**Searching over the biaxial strain in the (001) plane for a wanted volume per atom in CoSi (P2_13)**

The target for CoSi (P2_13) is a volume per atom of 10.427 Å³, within 0.009 Å³. The setting to find is the biaxial strain in the (001) plane, and LDA calculations in CP2K 2026.2 are used for it. Only a fixed set of settings can be run here: -0.5, 0, +0.5 and +1 %.

At 0 %, the result is 10.299 Å³.

We are too low at the moment. Since stretching a crystal usually gives it more volume, +0.5 % is the sensible next step. It comes out at 10.362 Å³.

A linear estimate from the last two points puts the target near +1.02 %. We run the closest available setting, +1 %, and get 10.426 Å³.

That matches 10.427 Å³ within the tolerance, so no more runs are needed.

Every calculation mentioned above appears below, in running order.

```
strain (%)  volume per atom (Å³)
0                         10.299
0.5                       10.362
1                         10.426
```